Which of 14 films that contain nickel has a maximum atomic spin moment of 2.833 μB within 0.100 μB? The maximum atomic spin moment is calculated with PBEsol in Quantum ESPRESSO 7.5, one candidate at a time.

The density of states near the Fermi level of each candidate, known from earlier calculations, is listed below.

\begin{tabular}{lrrr}
\hline
candidate & crystal structure & film & DOS within 0.2 eV of the Fermi level (states/eV per atom) \\
\hline
FeNi3(100) & I4/mmm & 7.0 Å & 1.13 \\
NiPt2(0001) & CdI2 type & 12.9 Å & 1.50 \\
MnFeNi2(110) & Pmmm & 4.0 Å & 0.95 \\
CoNiB(110) & Fmmm & 5.3 Å & 1.05 \\
Ni2Cu(100) & I4/mmm & 4.9 Å & 1.62 \\
CoNiPt(100) & P4/nmm & 3.9 Å & 1.41 \\
Mn2ZnNi(110) & P4/mmm & 6.1 Å & 0.58 \\
FeNi4Pd2(100) & C2/m & 12.7 Å & 1.32 \\
FeNi2(110) & – & 7 Å, Fe at the surface & 1.39 \\
MnFeNi3(100) & – & 7 Å, Mn at the surface & 0.89 \\
Ni5Pd2(100) & C2/m & 4.0 Å & 2.11 \\
Fe3CoNiPt(110) & P4mm & 3.7 Å & 0.90 \\
MnNiTe2(10-10) & P-3m1 & 6.9 Å & 0.62 \\
Fe3Co2Ni(110) & P4/mmm & 4.0 Å & 0.67 \\
\hline
\end{tabular}

Earlier results for films that contain nickel show that those with a higher density of states near the Fermi level mostly have a smaller maximum atomic spin moment, which guides the choice.

1. The search begins with MnFeNi2(110), with a maximum atomic spin moment of 3.401 μB.
2. This is too high, so a crystal with a higher density of states near the Fermi level follows: FeNi3(100) (1.13 states/eV per atom), which gives 2.989 μB.
3. A straight line through the last two points gives a density of states near the Fermi level of about 1.20 states/eV per atom. We take FeNi4Pd2(100), whose density of states near the Fermi level of 1.32 states/eV per atom is nearest among those left, and obtain 3.008 μB.
4. Contrary to the rule of thumb, the result moved away from the target with FeNi4Pd2(100). Factors other than the density of states near the Fermi level play a role, and we go on. A higher density of states near the Fermi level should lower the result, so FeNi2(110) (1.39 states/eV per atom) is calculated next, giving 2.868 μB.

This result is within tolerance of the target, so this is the crystal sought.